Screening films with (11-20) faces for a set ionisation energy

Using optB88-vdW in SIESTA, we calculate the ionisation energy of 10 films with (11-20) faces, one at a time, until we find one at 5.8 eV within 0.1 eV. The atomic positions and cell shapes were relaxed in advance, using PBEsol.

From earlier calculations, we already know the band gap of each candidate. The table below lists these values.

| candidate | crystal structure | film | band gap (eV) |
|---|---|---|---|
| Zn4CdTe2Se3(11-20) | R3m | 8.3 Å | 1.87 |
| ZrSiC2(11-20) | R3m | 8.2 Å | 0.77 |
| MgZn2P2(11-20) | – | 8 Å, Zn at the surface | 1.01 |
| AlInO3(11-20) | R3c | 7.7 Å | 1.82 |
| Pb2SeS(11-20) | P3m1 | 8.4 Å | 0.88 |
| InAgO2(11-20) | R-3m | 8.2 Å | 0.52 |
| ZnSiN2(11-20) | R3m | 6.1 Å | 1.57 |
| Sn2SeS(11-20) | R-3m | 8.3 Å | 0.80 |
| GaBP2(11-20) | P3m1 | 3.5 Å | 1.26 |
| MgZnPI(11-20) | P3m1 | 8.5 Å | 1.73 |

For films with (11-20) faces, earlier results point to a simple trend: the band gap and the ionisation energy tend to rise together, so a larger band gap mostly means a higher ionisation energy. That trend guides our choice.

We begin with InAgO2(11-20), which gives 5.3 eV. Too low. The next candidate should have a larger band gap, so we pick Sn2SeS(11-20), with 0.80 eV, and get 4.6 eV. The result for Sn2SeS(11-20) moved away from the target, against the rule of thumb, so band gap is not all that matters. The search goes on. We are too low, which points to a crystal with a larger band gap. With 1.57 eV, ZnSiN2(11-20) fits, and it gives 5.8 eV. This crystal matches the target of 5.8 eV, so the search ends after three runs.